This section describes a search among 11 crystals of space group P3m1 for a minimum direct gap of 0.874 eV, allowing 0.200 eV. Candidates are calculated one at a time with WC in Elk. The crystal structures used here had been relaxed beforehand with PBEsol. For every candidate we already know the mean atomic mass, as given in the following table.

```json
[
  {"candidate": "YScAlN3", "mean atomic mass (u)": 33.8},
  {"candidate": "Pb3TeSeS", "mean atomic mass (u)": 143.4},
  {"candidate": "LaYO3", "mean atomic mass (u)": 55.2},
  {"candidate": "LaLuO3", "mean atomic mass (u)": 72.4},
  {"candidate": "Zn2HgS3", "mean atomic mass (u)": 71.3},
  {"candidate": "CdHgS2", "mean atomic mass (u)": 94.3},
  {"candidate": "Ge2PbTe2Se", "mean atomic mass (u)": 114.4},
  {"candidate": "Al2GaInP4", "mean atomic mass (u)": 45.3},
  {"candidate": "Ga2AsP", "mean atomic mass (u)": 61.3},
  {"candidate": "GaAlN2", "mean atomic mass (u)": 31.2},
  {"candidate": "Al2InSb3", "mean atomic mass (u)": 89.0}
]
```

We know from earlier results that, within crystals of space group P3m1, a higher mean atomic mass usually comes with a smaller minimum direct gap, and we let this guide the choice.

1. Our first calculation is for Zn2HgS3, and the result is 0.616 eV.
2. Too low. Following the rule of thumb, we move to a lower mean atomic mass and calculate LaYO3 (55.2 u), which gives 4.341 eV.
3. To bring the value down, the next candidate is Ga2AsP, with a higher mean atomic mass, namely 61.3 u. Its result is 0.804 eV.

With this value inside the tolerance, the search is complete after three runs, and this crystal is the one sought.